Calculations with MACE-MPA-0 in MACE were used to determine the pressure at which Mg3CO (Cmme) attains a density of 2.52 g/cm³, within 0.02 g/cm³. Only the settings 0, 4, 8 and 16 GPa are accessible in the present set of runs.

The first run, at 0 GPa, gives 2.39 g/cm³. At this stage the result was too low. It is known that pressure raises the density, so 4 GPa was chosen next, giving 2.51 g/cm³. Since this result is within the tolerance, no further runs were needed. In total, the search took two runs.